At which biaxial strain in the plane normal to [001] does TiB2 (P6/mmm) attain a shortest interatomic distance of 1.790 Å, within a tolerance of 0.005 Å? Calculations with PBE in the unnamed code are used to answer this. Runs can be carried out at -2.21, -0.84, 0, +2.07 and +3.86 % only.

The first run, at 0 %, gives 1.751 Å.

With the value too low, the relation that stretching a crystal usually moves its atoms apart determines the side on which to continue. The run at +2.07 % returns 1.787 Å.

The deviation from 1.790 Å is within the tolerance. The search is therefore complete after two runs.